## Finding the biaxial strain in the (111) plane that gives TmYAg2 (Heusler) the density we want

I searched for the biaxial strain in the (111) plane at which the density of TmYAg2 (Heusler) is 8.014 g/cm³, give or take 0.020 g/cm³, using PBE in VASP. For the setting itself, the options are limited to -1.5, -0.75, 0, +0.75 and +1.5 %.

Starting at -0.75 %, the calculation gave 8.176 g/cm³.

With the current value too high, and given that stretching a crystal usually lowers its density, the sensible next step was +0.75 %. It produced 8.022 g/cm³.

With that, the target of 8.014 g/cm³ is met within the tolerance, and the search is done.